We search among 10 crystals of the CsCl type for one with a density of 6.43 g/cm³ within 0.30 g/cm³, computing one candidate at a time with WC in SIESTA.

The mean atomic mass is already known for every candidate. The table lists it:

| candidate | mean atomic mass (u) |
|---|---|
| LiAg | 57 |
| MnAu | 126 |
| SrTl | 146 |
| TiZn | 57 |
| LiAu | 102 |
| MgAu | 111 |
| MgTl | 114 |
| AuPd | 152 |
| CaTl | 122 |
| AgAu | 152 |

For crystals of the CsCl type, earlier results link a higher mean atomic mass with a higher density in most cases. The next choice relies on this.

The first candidate is LiAu, and its density comes out as 11.73 g/cm³.

The result lies above the target. We move to a lower mean atomic mass and choose LiAg (57 u), which yields 6.27 g/cm³.

The value meets the target of 6.43 g/cm³ within the tolerance, so this crystal is the one we want.